The aim is to find the share of Be replaced by Mn that brings the Poisson's ratio of BeSe (zinc blende) to 0.40, with a tolerance of 0.01. Runs were done with SevenNet-l3i5 in SevenNet 0.13.0. Runs can only be performed at the following settings: 0, 25, 50, 75 and 100 %.

At 25 %, a value of 0.30 is obtained. Too low a value is obtained. To find the direction, a further run was made at 50 %, with a result of 0.34. The last step went the right way but not far enough, so 75 % is tried next. It gives 0.40. This falls within the tolerance, so the search is complete after three runs.